We want to know the biaxial strain in the (001) plane for which the strain normal to the plane of BiCl3 (ReO3 type) comes to −0.13 % within 0.04 %. Calculations with PET-MAD-S 1.6, carried out in UPET 0.3.1, will tell us. The set of possible settings is fixed: runs can be made at -2, -1, +1 and +2 %, but not at any other value.

A first run at −2 % gives a value of 0.38 %.

Since the value is too high and a crystal that is stretched in a plane usually gets thinner across it, there is no need to test settings on the other side. The next run, at +1 %, produces −0.15 %.

Since the value now falls within the tolerance, no further runs are needed, and the search finishes after two runs.